### Pressure as a control on the effective hole mass of WMo3Se2S6 (Cm)

We want the effective hole mass of WMo3Se2S6 (Cm) at 0.66 mₑ, within 0.01 mₑ. Calculations with TASK in GPAW tell us which pressure achieves this. r2SCAN+D3(BJ) supplies the relaxed structures on which these calculations rest. We restrict the search to 0, 1.5, 3 and 6 GPa, since these are the only settings at which a run is possible.

The first run, at 0 GPa, gives 0.71 mₑ.

Our first choice is the setting at one end of the range, and the result is too high. Only one side is left to search. We continue with 1.5 GPa, which gives 0.66 mₑ.

We are now within the tolerance, so no further run is needed. The search takes two runs in total.